Find the biaxial strain in the (001) plane that brings the isotopically pure lattice thermal conductivity at 300 K of Mg4ZnO5 (I4/mmm) to 26.29 W/(m K) within 0.50 W/(m K). Calculations use r2SCAN in VASP. Calculations can only be run at the following settings: -1.2, 0, +1.2 and +2.4 %.

Starting at 0 %, the calculation gives 23.11 W/(m K). The value is below the target. With a single run the direction is unknown, so we try +2.4 %, which gives 16.06 W/(m K).

A linear estimate from the last two runs puts the target near -1.1 %. We take the closest setting, -1.2 %, and obtain 26.56 W/(m K). This falls within the tolerance, which ends the search.